Locating a crystal of specified elastic constant C12 among crystals of space group P6/mmm that contain tin

Which of 12 crystals of space group P6/mmm that contain tin has an elastic constant C12 of 45.87 GPa, within 2.00 GPa? The elastic constant C12 is calculated for one candidate at a time with PET-OMat-S in UPET 0.3.1. The formation energy of each candidate is known from earlier calculations and is listed below.

\begin{tabular}{lr}
\hline
candidate & formation energy (eV/atom) \\
\hline
LuW6Sn6 & 0.21 \\
FeNiSn2 & -0.12 \\
LaRu3Sn2 & -0.16 \\
LaOs3Sn2 & 0.14 \\
LaCu3Sn2 & -0.16 \\
Hf4Sn3 & -0.07 \\
LaYCo6Sn4 & -0.15 \\
LaNi3Sn2 & -0.33 \\
MgCo6Sn6 & -0.04 \\
CoSn & -0.09 \\
IrSn & -0.14 \\
HfMn6Ge2Sn4 & -0.19 \\
\hline
\end{tabular}

Within crystals of space group P6/mmm that contain tin, earlier work shows that a higher elastic constant C12 is mostly found together with a higher formation energy, and candidates are chosen accordingly.

Starting with MgCo6Sn6, one obtains 79.27 GPa. With the result above the target, HfMn6Ge2Sn4 follows, having a formation energy of −0.19 eV/atom, which is lower. Its result is 46.21 GPa. HfMn6Ge2Sn4 meets the target with 46.21 GPa, after two runs.